How I found the pressure for a chosen density in MgZnO2 (P3m1)

To find the pressure that brings the density of MgZnO2 (P3m1) to 4.184 g/cm³ (within 0.020 g/cm³), I ran a series of PBE calculations in SIESTA. My runs are limited to 0, 2.5, 5 and 10 GPa, with nothing in between.

My first run was at 10 GPa, which gives 4.422 g/cm³. The result so far is too high, and pressure raises the density. That points to 5 GPa, and the run there gave 4.263 g/cm³. The straight line through the last two results hits the target around 2.5 GPa. The closest setting is 2.5 GPa, and that gives 4.182 g/cm³. That is within the tolerance, so I stopped there.